The target is a formation energy of −0.45 eV/atom, within 0.02 eV/atom. The candidates are 9 crystals that contain nickel. One candidate at a time is calculated with AM05 in SIESTA. The following table shows the mean nearest-neighbour distance for each candidate. The values come from earlier calculations.

| candidate | structure | mean nearest-neighbour distance (Å) |
|---|---|---|
| Ba2NiMoO6 | Fm-3m | 2.128 |
| NiCu2 | fluorite | 2.331 |
| Ni3Pb2S2 | R-3m | 2.351 |
| Ni3Si2 | P-6m2 | 2.275 |
| Co2Ni2Si3Ge | Pm | 2.274 |
| TaNiSi | half-Heusler | 2.427 |
| TaAlNiRu | P4mm | 2.576 |
| NiTe2 | CdI2 type | 2.580 |
| CoNi3Si2Ge2 | Pm | 2.299 |

Among crystals that contain nickel, a larger mean nearest-neighbour distance mostly goes with a higher formation energy. This rule comes from earlier results. It is used to pick the next candidate.

First, Ni3Si2 is calculated. It gives −0.54 eV/atom. This is below the target. The next candidate should have a larger mean nearest-neighbour distance. The choice is CoNi3Si2Ge2 (2.299 Å), which gives −0.45 eV/atom. This crystal is the one that was looked for.